The question is which of 11 crystals that contain titanium reaches a density of 3.998 g/cm³, to within 0.200 g/cm³. Each candidate is calculated separately with vdW-DF, using SIESTA.

The following table shows each candidate with its known mean atomic mass.

```
candidate            structure  mean atomic mass (u)
SrTiO3        cubic perovskite                    37
PbTiO3                    P4mm                    61
Ba2SrHfTi2O9              Cmmm                    52
LaTiO3                  I4/mcm                    47
PbTiO3        cubic perovskite                    61
TiTaW2                    Pmmm                   149
TiGeO3                    P4mm                    34
ScTi5                    P-62m                    47
SrTiO3                    P4mm                    37
Zr2HfTiSe8                Amm2                    87
Li2TiMoO6               P4/mmm                    25
```

For crystals that contain titanium, earlier results give a useful rule: when the mean atomic mass is higher, the density is mostly higher too. The choice below follows this rule.

The first calculation is for Li2TiMoO6 and gives 3.568 g/cm³. The result is below the target. The next choice is a crystal with a higher mean atomic mass: TiGeO3, at 34 u. It gives 4.016 g/cm³. No further crystals need to be checked, because this result is within the tolerance. This crystal is the one that was looked for.